The question is at which pressure the product of resistivity and mean free path of ZrRu (CsCl type) reaches 15.31 ×10⁻¹⁶ Ω m², within 0.07 ×10⁻¹⁶ Ω m². We answer it with PBEsol calculations in VASP 6.6.1. Any run has to use one of 0, 2, 4, 6 and 8 GPa. Settings in between are not available.

Run one, at 0 GPa: 15.78 ×10⁻¹⁶ Ω m².

The first run used an end of the available range and gave a value above the target. Only settings on one side remain, so 2 GPa is run next. It gives 15.32 ×10⁻¹⁶ Ω m².

That lands within the tolerance around the target 15.31 ×10⁻¹⁶ Ω m², and we stop.